# Searching among crystals that contain aluminium for a given shear modulus

Which of the 16 crystals that contain aluminium has a shear modulus of 16 GPa, within 3 GPa? We calculate the shear modulus of one candidate after another with SevenNet-0 in SevenNet.

The following table gives the formation energy of every candidate, as found in earlier calculations.

| candidate | structure | formation energy (eV/atom) |
|---|---|---|
| AlGa3In2P6 | P3m1 | −0.37 |
| ScAlInN3 | P3m1 | −0.86 |
| Ta3Al3C5 | P6_3/mmc | −0.40 |
| Al2In3As5 | Cm | −0.33 |
| Ba2LiAlO4 | P4/mmm | −2.46 |
| AlInSbAs | P3m1 | −0.22 |
| MnAl4Cu | I422 | −0.23 |
| Nb2Al5Cu2Rh5 | P4mm | −0.70 |
| Al2Ga3InAs4N2 | Cm | −0.25 |
| BaAl2SnO6 | P4/mmm | −2.26 |
| Al4GeO8 | C2/m | −2.74 |
| AlGaCoRu | P4mm | −0.51 |
| AlCoRh2 | P-3m1 | −0.27 |
| AlInO3 | cubic perovskite | −1.89 |
| Al3SbAs2 | P3m1 | −0.37 |
| AlWN2 | P3m1 | −0.60 |

Within crystals that contain aluminium, those with a higher formation energy have in earlier results mostly shown a lower shear modulus, so the formation energy serves as a guide when choosing among the candidates. Beginning with Al4GeO8, we find a shear modulus of 88 GPa. That is too high, so the next candidate should have a higher formation energy: Al2Ga3InAs4N2, with −0.25 eV/atom, which gives 23 GPa. The result is too high, so we pick AlInSbAs, which has a higher formation energy of −0.22 eV/atom. Its calculation gives 17 GPa. The search is thus finished after three runs, since this crystal is the one we set out to find.